## Matching a set mean nearest-neighbour distance within a group of crystals of space group C2/m that contain phosphorus

Which of 11 crystals of space group C2/m that contain phosphorus has a mean nearest-neighbour distance of 2.438 Å, within 0.040 Å? The mean nearest-neighbour distance is calculated for one candidate at a time, with PBEsol in VASP.

Each candidate's mean atomic mass is known beforehand, as listed below.

```
candidate    mean atomic mass (u)
TaPO                           76
K4CuAgP2                       49
LiVPO5                         21
TaNb4P5                        71
CaP3                           33
Ba4Cu2P3Cl3                    73
TaNb3P4                        73
InPOF5                         32
Bi2P2Te3                      123
WP2                            82
LiPSe2                         49
```

For crystals of space group C2/m that contain phosphorus, earlier results link a higher mean atomic mass with a larger mean nearest-neighbour distance in most cases. The choice of the next candidate followed this rule.

The search starts with LiPSe2. The result is 2.386 Å.

This falls short of the target. TaNb4P5 is chosen next, since its mean atomic mass of 71 u is higher. The result is 2.463 Å.

This crystal is the one sought. The search needed two runs in total.